Calculations with HSE06@PBE in GPAW 26.7.0 are used to find, among 16 films that contain tellurium, one with an ionisation energy of 5.817 eV within 0.100 eV. Each calculation treats a single candidate. Structural relaxation preceded the calculations and was carried out with PBEsol.

The following table lists the candidates together with their band gap, taken from earlier calculations.

| candidate | crystal structure | film | band gap (eV) |
|---|---|---|---|
| MgZn2Te2Se(010) | Imm2 | 4.3 Å | 2.62 |
| RbAuTe(001) | Pmma | 14.4 Å | 1.46 |
| Hf3Sn3Te2S10(110) | – | 8 Å, Te at the surface | 1.06 |
| MgZnHgTe3(100) | Imm2 | 4.5 Å | 2.49 |
| Te8Se(100) | C2 | 11.1 Å | 0.99 |
| ZnCd2Te3(110) | Cmc2_1 | 4.4 Å | 3.17 |
| MgTe(11-20) | wurtzite | 20.5 Å | 3.37 |
| MgZnTe2(11-20) | R3m | 4.4 Å | 3.39 |
| GaAgTe2(110) | I-42d | 4.4 Å | 2.56 |
| Ge2SnTe3(010) | Cm | 8.5 Å | 0.93 |
| Mg3TeSeS(11-20) | P3m1 | 4.2 Å | 3.77 |
| Zn2HgTe2Se(100) | Imm2 | 4.3 Å | 2.39 |
| Pb5TeS4(110) | I4/m | 20.1 Å | 1.03 |
| Pb5TeSe4(110) | C2/m | 8.2 Å | 1.36 |
| K4TeSe(11-20) | R-3m | 11.1 Å | 2.51 |
| RbTlTe(010) | Pnma | 5.1 Å | 1.95 |

Earlier results for films that contain tellurium show that those with a larger band gap mostly have a higher ionisation energy. This guides the choice of the next candidate.

The first candidate is Ge2SnTe3(010), whose ionisation energy comes out as 4.670 eV.

The result falls short of the target. The next candidate is therefore RbTlTe(010), whose band gap is larger at 1.95 eV. Its result is 3.170 eV.

The result for RbTlTe(010) moved away from the target, contrary to the rule of thumb, so the band gap alone does not determine the outcome. The search continues. Being below the target, the result points to a crystal with a larger band gap. For Mg3TeSeS(11-20), with 3.77 eV, the calculation gives 6.686 eV.

Joining the two most recent results by a straight line indicates a band gap of about 3.32 eV. Among those left, MgTe(11-20) (3.37 eV) lies nearest and gives 6.336 eV.

A straight line through the two latest results reaches the target at a band gap near 2.78 eV. With 2.62 eV, MgZn2Te2Se(010) is the nearest remaining candidate and gives 5.897 eV.

This is the crystal that was looked for, and the search stops here.